The target is a volume per atom of 8.85 Å³ for B2PN (P3m1), within 0.05 Å³. The corresponding share of P replaced by As is located by a sequence of PBE calculations in CP2K 2026.2. The set of settings at which runs are possible is limited to 0, 33.3, 66.7 and 100 %.

At 33.3 %, the first calculation yields 9.18 Å³. This exceeds the target. To establish which way the value changes, a second run is made at 66.7 %, with the result 9.53 Å³.

From a linear estimate based on the last two runs, the target lies at about 2 %. The next run is therefore made at 0 %, the nearest available setting, and gives 8.86 Å³. The result is within the tolerance, so the search is complete after three runs.